At which share of Cu replaced by Ag does the density of CuScO2 (R-3m) reach 5.4 g/cm³, within 0.1 g/cm³? MACE-MPA-0 calculations in MACE are used to find out. Runs are available only at 0, 25, 50, 75 and 100 %.

The search starts at 50 %, where the value is 4.9 g/cm³. The value falls short of the target. With a single point the direction is unknown, so the next run is at 0 %, giving 4.4 g/cm³. A straight line through the last two runs reaches the target at about 100 %. The nearest available setting, 100 %, gives 5.4 g/cm³. The result matches the target of 5.4 g/cm³ within the tolerance, so the search stops after three runs.